Finding the biaxial strain in its plane that gives C (single layer) a chosen maximum zone-centre phonon frequency without LO shift

Here we search for the biaxial strain in its plane that gives C (single layer) a maximum zone-centre phonon frequency without LO shift of 1626.5 cm⁻¹, to within 10.0 cm⁻¹. The calculations are done with r2SCAN, using GPAW 26.7.0. Only the following settings are open to us for calculations: -0.8, 0, +0.8 and +1.6 %. Any answer must come from one of these.

We begin at +1.6 %. This first run gives 1513.7 cm⁻¹. A value that is too low at an extreme setting narrows the search a good deal: only the settings on one side are left. Following this, we move on to +0.8 %. The calculation gives 1559.5 cm⁻¹. A straight line through the last two runs reaches the target at about -0.37 %. The nearest setting available is 0 %, and it gives 1606.3 cm⁻¹. We are closer now, though not yet there. Continuing the same way to -0.8 % gives 1654.5 cm⁻¹. Between -0.8 % and 0 % there is no further setting to try, and the target of 1626.5 cm⁻¹ falls between their results. Since neither lies within the tolerance, no setting matches. Of the two, 0 % comes closest, giving 1606.3 cm⁻¹. Joining the two results by a straight line, we would reach the target at about -0.34 %.